One of 10 crystals that contain aluminium with a minimum direct gap of 0.6 eV, within a tolerance of 0.1 eV, is sought. The candidates are calculated in turn with PBE, using VASP 6.6.1. The geometries had been obtained in advance by relaxation with PBEsol.

The candidates are listed below together with their mean atomic mass, which is already known.

| candidate | mean atomic mass (u) |
|---|---|
| Al2GaP3 (P3m1) | 36 |
| Al4GeO8 (C2/m) | 24 |
| Al6Sb3As2P (Pm) | 59 |
| YAlO3 (R-3c) | 33 |
| Ca2TaAlO6 (P4/mmm) | 38 |
| ScAl4GaN6 (Cm) | 26 |
| Al2GaBN4 (Pm) | 24 |
| Al2GaInN4 (I-4) | 37 |
| Y2Al5GaN8 (P4/mmm) | 31 |
| AlGa6SbAs6 (Cm) | 73 |

Among crystals that contain aluminium, earlier results indicate that the minimum direct gap is mostly smaller where the mean atomic mass is higher. The candidates are selected with this in mind.

For the first candidate, Ca2TaAlO6, the calculation gives 2.4 eV. A crystal with a higher mean atomic mass is needed because the last value is too high. The choice falls on Al6Sb3As2P (mean atomic mass 59 u), which gives 0.6 eV. The search is concluded with Al6Sb3As2P, whose value of 0.6 eV satisfies the target of 0.6 eV.